Tuning the minimum direct gap of Si5SnC6 (Cm) by strain along [001] under uniaxial stress

Target: a minimum direct gap of 2.255 eV for Si5SnC6 (Cm), within 0.005 eV. Setting: strain along [001] under uniaxial stress. Method: PBEsol in GPAW 26.7.0. Structural relaxation was done separately, with PBE. Calculations are available only at -0.75, 0, +0.75 and +1.5 %.

The first run, at 0 %, gives 2.220 eV.

The value lies below the target. A second run, at +1.5 %, gives 2.285 eV and shows the direction.

A linear estimate from the last two runs gives about +0.81 %. We run at +0.75 %, the closest setting, and obtain 2.253 eV.

The tolerance is met, and the search ends here.